# A search of crystals that contain tellurium for a prescribed volume per atom

The question considered here is which of 10 crystals that contain tellurium has a volume per atom of 25.3 Å³, within 0.3 Å³. The volume per atom is calculated for one candidate at a time with PBE in CP2K. Known in advance for all candidates is the mean atomic mass, as listed here:

```
candidate,structure,mean atomic mass (u)
CdSnTe3,R3m,122.78
Cd5HgTe3S3,P3m1,103.47
Ge2TeS,Pm,76.23
ReMoTe2C2,P2/m,93.56
Cd4Hg4TeSe4S3,Imm2,111.98
Li3NbTe2S2,Cmm2,54.13
Cd2TeS,P4/mmm,96.12
SnPbTeSe,P1,133.12
Cd2Hg2Te3Se,Pmm2,135.97
Pb3Te2S,I4/mmm,151.48
```

The selection is guided by a trend found earlier for crystals that contain tellurium: those with a higher mean atomic mass tend to have a larger volume per atom.

CdSnTe3 is calculated first and gives 31.4 Å³.

Being too high, this result points to a crystal with a lower mean atomic mass. The choice falls on ReMoTe2C2 (93.56 u), which yields 18.0 Å³.

The last two results, joined by a straight line, suggest a mean atomic mass of about 109.48 u. Among the candidates not yet calculated, Cd4Hg4TeSe4S3 (111.98 u) is closest. It gives 29.8 Å³.

A straight line through the preceding two results points to a mean atomic mass of about 104.96 u. The candidate nearest this value is Cd5HgTe3S3 (103.47 u), for which 31.6 Å³ is obtained.

The calculation for Cd5HgTe3S3 does not follow the rule of thumb, as the result moves away from the target. Other factors besides the mean atomic mass are evidently involved, and further candidates are considered. Since the value is too high, Cd2TeS is calculated next, its mean atomic mass (96.12 u) being lower. The result is 25.4 Å³.

Its value lies within the tolerance, and this crystal is accordingly the one that was sought. The search required five runs.